To find which of 17 films that contain titanium reaches a density of states near the Fermi level of 0.560 states/eV per atom (within 0.050 states/eV per atom), I ran PBEsol in SIESTA on one candidate after another.

I collected the mean nearest-neighbour distance of the candidates from earlier calculations in this table:

```
candidate,crystal structure,film,mean nearest-neighbour distance (Å)
Zr2TiNi3(010),–,"15 Å, Ti at the surface",2.5527
HfTi2(100),–,"7 Å, Ti at the surface",2.7877
ZrTiN2(11-20),P-6m2,7.7 Å,2.0736
Ti2CuRu(110),P4/mmm,4.3 Å,2.4844
Ti2PtRu2Si(001),–,"7 Å, Pt at the surface",2.4540
TiSi2(001),–,"9 Å, Ti at the surface",2.4986
Cs2TiPCl(11-20),P-6m2,8.5 Å,2.9789
TiNiSi2(100),Pmn2_1,7.6 Å,2.3863
Ti2NbCu3(11-20),–,"8 Å, Nb at the surface",2.4703
Ti2ZnSi(110),Pmmm,6.8 Å,2.6746
TiSi(010),Cmmm,8.3 Å,2.6241
Ti3Ag(0001),P6_3/mmc,7.2 Å,2.8016
TiWN2(10-10),P-3m1,9.9 Å,2.0419
TiGaSb(100),Fdd2,5.3 Å,2.6252
TiBeB(11-20),P-6m2,9.8 Å,2.0191
Ti2AlRu2Si(001),–,"7 Å, Al at the surface",2.4455
ZrTiNi2(010),–,"10 Å, Ti at the surface",2.4929
```

Earlier results for films that contain titanium suggest that the density of states near the Fermi level is mostly higher when the mean nearest-neighbour distance is larger. That guided my choice. I began with ZrTiNi2(010). Its density of states near the Fermi level comes out at 1.224 states/eV per atom. This is too high, so a crystal with a smaller mean nearest-neighbour distance is next: ZrTiN2(11-20), with 2.0736 Å. It gives 0.570 states/eV per atom. This is the one, and the search ends here.